We look for a density of states near the Fermi level of 0.361 states/eV per atom, within 0.050 states/eV per atom, among 13 films that contain vanadium. The density of states near the Fermi level is calculated with PBE in VASP, one candidate at a time. Earlier calculations give the mean nearest-neighbour distance of each candidate. Here they are.

\begin{tabular}{lrrr}
\hline
candidate & crystal structure & film & mean nearest-neighbour distance (Å) \\
\hline
VNiF(11-20) & R3m & 6.6 Å & 2.1296 \\
Ta2VN3(11-20) & – & 9 Å, V at the surface & 2.1175 \\
VO2(001) & rutile & 4.3 Å & 1.8122 \\
VWN2(100) & Imm2 & 7.1 Å & 2.0557 \\
ScVC2(11-20) & R-3m & 9.2 Å & 2.0166 \\
V2BC(110) & – & 8 Å, V at the surface & 2.0452 \\
NbVO4(100) & I-4m2 & 7.8 Å & 1.9092 \\
V2Cl(001) & C222 & 17.2 Å & 2.3911 \\
TaVO4(010) & Cmmm & 13.5 Å & 1.9688 \\
HfVGe(001) & I4/mmm & 7.2 Å & 2.6472 \\
VNiPd(110) & Imm2 & 10.8 Å & 2.5022 \\
Ta2VCN2(010) & Amm2 & 13.6 Å & 1.9884 \\
TaV(100) & Cmmm & 6.4 Å & 2.6138 \\
\hline
\end{tabular}

Earlier results give us a rule of thumb for films that contain vanadium. When the mean nearest-neighbour distance is larger, the density of states near the Fermi level is mostly higher too. This guides which candidate we try.

1. The first candidate is VNiPd(110). Its density of states near the Fermi level comes out as 1.031 states/eV per atom.
2. Too high. The next candidate should have a smaller mean nearest-neighbour distance. We choose VWN2(100), whose mean nearest-neighbour distance is 2.0557 Å, and get 0.549 states/eV per atom.
3. From the last two results, a straight line points to a mean nearest-neighbour distance of roughly 1.8815 Å. We take NbVO4(100), with 1.9092 Å, as the closest. It gives 0.442 states/eV per atom.
4. We are above the target. So we look for a smaller mean nearest-neighbour distance. VO2(001), at 1.8122 Å, gives 0.353 states/eV per atom.

So the search ends here, after four runs. This is the crystal we wanted.